## NbAlO4 (P-4m2): adjusting pressure to reach a required density

In this example, runs with PBE in VASP are made at different settings of pressure until the density of NbAlO4 (P-4m2) lies within 0.010 g/cm³ of 5.106 g/cm³. Runs can be carried out at 0, 2, 4, 6 and 8 GPa, and at no other setting.

A first calculation at 0 GPa gives 5.052 g/cm³. The value so far is too low. Since pressure raises the density, the next setting is 4 GPa, which gives 5.167 g/cm³. A straight line through the last two runs reaches the target at about 1.9 GPa. The nearest available setting is 2 GPa, which gives 5.111 g/cm³. This is within the tolerance, so the search ends.